**On the choice of share of Co replaced by Ir that gives AlCo (CsCl type) a desired density**

This section follows a search for the share of Co replaced by Ir that gives AlCo (CsCl type) a density of 13.635 g/cm³, within 0.400 g/cm³, the density being calculated with PBEsol in Quantum ESPRESSO. It should be kept in mind that the available settings are restricted to 0, 33.3, 66.7 and 100 %, and no calculation can be performed between or beyond them.

At 33.3 %, the starting point, the result is 8.989 g/cm³. The result falls short of the target. With only one run it is not yet known which way the setting should change, so a second run follows at 0 %, and it yields 6.360 g/cm³.

A linear estimate from the last two results places the target at about 92 %, so the next run is made at 100 %, the closest setting available, and gives 13.622 g/cm³. This meets the target 13.635 g/cm³ within the tolerance, which concludes the search after three runs.

The table below summarises the full sequence of runs just described, from the first to the last.

```
share replaced (%)  density (g/cm³)
33.3                          8.989
0                             6.360
100                          13.622
```